**Searching crystals that contain molybdenum for a target longitudinal speed of sound**

Among 16 crystals that contain molybdenum, we search for one with a longitudinal speed of sound of 7.467 km/s within 0.100 km/s. Candidates are computed one by one using PET-OMat-S in UPET. For every candidate, mean atomic mass is known in advance:

```
candidate           mean atomic mass (u)
HfNb2Mo3N6 (P-62m)                  61.3
HfMo2CN2 (P3m1)                     68.4
ZrMoN2 (P-6)                        53.8
Ti2MoCN2 (I4mm)                     38.6
MoGe3 (Pm-3n)                       78.5
MoSi2C3 (Imm2)                      31.4
Ta2MoC3 (C2/m)                      82.3
Al10WMo (P321)                      45.8
MoSnS4 (Cmmm)                       57.1
WMo2C3 (Cm)                         68.6
ScMoC2 (P6_3/mmc)                   41.2
Ti3Cu2Mo (P4/mmm)                   61.1
VMoSi2C4 (P3m1)                     31.4
Ta2WMo3C3N3 (P31m)                  76.0
HfVMo2O8 (C222)                     45.8
WMoSi3Ge (Amm2)                     72.8
```

For crystals that contain molybdenum, earlier results show that a higher mean atomic mass mostly goes with a lower longitudinal speed of sound. This trend guides the choice of the next candidate.

The first candidate, HfMo2CN2, gives a longitudinal speed of sound of 6.133 km/s. Next is Al10WMo, whose mean atomic mass of 45.8 u is lower. Its result is 7.487 km/s. With this, the crystal sought is found after two runs.